Calculations with Stillinger-Weber in LAMMPS were run one candidate at a time to find which of 12 films with (110) faces gives a surface energy of 0.650 J/m² within 0.020 J/m².

Previously calculated mean nearest-neighbour distances of the candidates are listed below.

```
candidate     crystal structure    film  mean nearest-neighbour distance (Å)
HgTe(110)           zinc blende  11.5 Å                                2.797
HgSe(110)           zinc blende  13.1 Å                                2.634
Zn2CdS3(110)             Cmc2_1   5.8 Å                                2.377
CdSe(110)           zinc blende  11.0 Å                                2.620
CdZnS2(110)               I-42d   7.9 Å                                2.396
Cd2SeS(110)               I-42d   8.4 Å                                2.552
CdS(110)            zinc blende  14.4 Å                                2.527
GaN(110)            zinc blende   4.8 Å                                1.954
CdTe(110)           zinc blende  11.4 Å                                2.817
ZnTe(110)           zinc blende  17.1 Å                                2.642
Cd3SeS2(110)             Cmc2_1  18.8 Å                                2.544
ZnSe(110)           zinc blende  12.2 Å                                2.455
```

Previous results for films with (110) faces had shown that a larger mean nearest-neighbour distance was mostly accompanied by a lower surface energy, and the next pick was based on this.

The first candidate was Cd2SeS(110), with a surface energy of 0.846 J/m².

To bring the value down, a larger mean nearest-neighbour distance was needed. ZnTe(110), at 2.642 Å, was calculated and returned 0.720 J/m².

Too high. The next candidate, HgTe(110), had a larger mean nearest-neighbour distance (2.797 Å) and gave 0.422 J/m².

The search was closed after three runs with no crystal found. The guiding rule and the results placed the required mean nearest-neighbour distance between 2.642 Å and 2.797 Å. No remaining candidate had a mean nearest-neighbour distance in that interval. The nearest value recorded was 0.720 J/m², for ZnTe(110).